## The distance to the site's neighbours of AlIr (CsCl type) as a function of share of Al replaced by Pb

I sought the share of Al replaced by Pb at which the distance to the site's neighbours of AlIr (CsCl type) comes to 2.7258 Å with a tolerance of 0.0040 Å, running PET-OMat-S calculations in UPET at several settings. Calculations are available only at the following settings: 0, 3.12, 6.25 and 12.5 %.

A first calculation at 3.12 % yields 2.7190 Å. The value is below the target, and a single run does not show which way to go. A second calculation at 6.25 % gives 2.7282 Å. This meets the target of 2.7258 Å within the tolerance, which concludes the search. If I interpolate between the runs, the value 2.7258 Å itself corresponds to about 5.43 %.